# Finding the pressure that gives Hf3Si3N8 (Imm2) a wanted volume per atom

For Hf3Si3N8 (Imm2) I look for the pressure that brings the volume per atom to 10.680 Å³ within 0.030 Å³. The runs are LDA calculations done in VASP 6.6.1. I can only run calculations at the following settings: 0, 4, 8 and 16 GPa.

Beginning with 0 GPa, I get 10.860 Å³. With the value too high at this point, I use the fact that pressure lowers the volume per atom. Accordingly I run 4 GPa next, which gives 10.674 Å³. With this value inside the tolerance, the search is complete after two runs. If I interpolate between the runs, exactly 10.680 Å³ falls at roughly 3.87 GPa.